### Selecting one of the crystals that contain oxygen by refractive index

Which of 12 crystals that contain oxygen has a refractive index of 1.90, within 0.03? I calculated the refractive index with PBEsol in VASP 6.6.1, one candidate at a time.

For each candidate, the minimum direct gap is already known from earlier calculations. I collect these values in the following table.

```
candidate	minimum direct gap (eV)
ScAlO3 (R-3)	4.60
ZrSnO4 (I-4m2)	3.47
ZnSO4 (I-4)	5.18
Ba2TaSbO6 (R-3)	1.67
Y2Hf2O7 (C2/m)	4.48
VBO4 (I-4)	2.96
SiO2 (P3_121)	5.99
YGa2InO6 (P-3m1)	2.20
LaScO3 (P-6m2)	1.92
Ca2ZnWO6 (I4/m)	2.97
BaHf2PbO6 (Amm2)	3.88
Li2TaSbO6 (R3)	3.52
```

For crystals that contain oxygen, earlier results indicate that a larger minimum direct gap mostly goes with a smaller value of refractive index, and I chose the candidates with this in mind. My first calculation was for BaHf2PbO6. The result is 2.31. That is too high, so I turned next to a crystal with a larger minimum direct gap: SiO2, whose minimum direct gap is 5.99 eV. It gives 1.58. A straight line through the last two results puts the target at a minimum direct gap of about 5.07 eV. Of the remaining candidates, ZnSO4 comes closest (5.18 eV), and it gives 1.55. The rule of thumb failed for ZnSO4, whose result moved away from the target. The minimum direct gap is not the only factor, so I went on with the search. Since the result is too low, the next candidate has a smaller minimum direct gap. I chose Y2Hf2O7 (4.48 eV), which gives 1.92. This is the crystal sought, with a value that matches 1.90 within the tolerance.